Which of 9 crystals of space group P6_3/mmc has a band gap of 0.9 eV, within 0.1 eV? The band gap is calculated for one candidate at a time, with PBE+D3 in CP2K. Earlier calculations give the mean nearest-neighbour distance of each candidate. The table lists them.

| candidate | mean nearest-neighbour distance (Å) |
|---|---|
| GaAgO2 | 2.043 |
| Au2Bi | 2.896 |
| LaAs | 2.991 |
| GaInO3 | 2.014 |
| LaAgO2 | 2.162 |
| InTe | 2.836 |
| LiCuS | 2.411 |
| SrIn3 | 3.231 |
| AlAgO2 | 1.975 |

Earlier results for crystals of space group P6_3/mmc show that a larger mean nearest-neighbour distance mostly goes with a smaller band gap. We use this to choose.

1. The first candidate is InTe. Its band gap comes out as 0.2 eV.
2. Below the target. The next candidate, LiCuS, has a smaller mean nearest-neighbour distance of 2.411 Å. It gives 0.9 eV.

So this is the crystal we wanted. It meets 0.9 eV.